## Reaching a target band gap in WMo2S6 (Cm) by adjusting the number of layers

Which number of layers gives WMo2S6 (Cm) a band gap of 0.89 eV, within 0.04 eV? Calculations with PBE+D3(BJ), carried out in the unnamed code, settle this. Calculations are available only at 1, 2, 3 and 4 layers.

At 2 layers, the first calculation gives 1.17 eV. The target lies below this value. A second run at 3 layers is needed to see which way the value moves. It returns 1.00 eV.

The last change brought the value closer without reaching the target. A further step to 4 layers gives 0.90 eV. The target of 0.89 eV is thus met within the tolerance. The search ends after three runs.